Search among films with (11-20) faces for a given surface energy

Among 8 films with (11-20) faces, the search is for one with a surface energy of 1.15 J/m² within 0.04 J/m², using PBEsol+D3 calculations in SIESTA 5.4.2, one candidate at a time. Each candidate's mean nearest-neighbour distance, known from earlier calculations, appears in the following table.

| candidate | crystal structure | film | mean nearest-neighbour distance (Å) |
|---|---|---|---|
| CdS(11-20) | wurtzite | 8.3 Å | 2.47 |
| MgGeN2(11-20) | P3m1 | 9.6 Å | 1.87 |
| CdO(11-20) | wurtzite | 9.1 Å | 2.15 |
| Zn3Te2Se(11-20) | P3m1 | 4.3 Å | 2.50 |
| CdTe(11-20) | wurtzite | 6.9 Å | 2.77 |
| InN(11-20) | wurtzite | 9.0 Å | 2.13 |
| MgZnSe2(11-20) | R3m | 6.1 Å | 2.45 |
| GaInSb2(11-20) | P3m1 | 4.5 Å | 2.67 |

In earlier results for films with (11-20) faces, the surface energy is mostly lower where the mean nearest-neighbour distance is larger. This is used to choose the next candidate. A first calculation, for CdS(11-20), yields a surface energy of 0.62 J/m². With the result too low, InN(11-20) is chosen for its smaller mean nearest-neighbour distance of 2.13 Å. It yields 1.64 J/m². The value lies above the target, so the search turns to a larger mean nearest-neighbour distance and takes MgZnSe2(11-20), at 2.45 Å. This gives 0.72 J/m². Too low. Next comes CdO(11-20), whose mean nearest-neighbour distance is smaller, at 2.15 Å, and its result is 1.20 J/m². No remaining candidate has a mean nearest-neighbour distance between 2.15 Å and 2.45 Å, which is where the results so far and the guiding rule put the wanted crystal. The search therefore ends without finding it. The nearest value was 1.20 J/m², obtained for CdO(11-20).